# Finding the right thickness of a film with (11-20) faces for a chosen mean nearest-neighbour distance in LiAlO2 (R-3m)

The goal is a mean nearest-neighbour distance of 1.8941 Å for LiAlO2 (R-3m), give or take 0.0020 Å. The question is what thickness of a film with (11-20) faces gets there. We use SevenNet-0+D3(BJ) calculations in SevenNet to find out. Runs were possible at a fixed set of settings only. These were 5.6, 7, 8.4 and 9.8 Å.

We start at 7 Å. The result is 1.8786 Å. This falls short of the target. A single run cannot show the trend, so we test 9.8 Å. It gives 1.8955 Å. The target is reached, and the search ends after two runs.